At which shear strain between [001] and [110] does the minimum direct gap of CdTe (zinc blende) come to 1.50 eV, within 0.01 eV? This is answered with HSE06 in the unnamed plane-wave code. Runs are available only at 0, +1.5, +3 and +4.5 %.

Starting at +4.5 %, the value is 1.38 eV. Too low a result at the end of the range leaves only one direction open. The first run gave such a result. The next run therefore uses +3 %. It yields 1.42 eV. A straight line through the last two runs reaches the target at about 0.0 %. The nearest setting available is 0 %. It gives 1.50 eV. This lies close enough to the target of 1.50 eV. The search stops after three runs.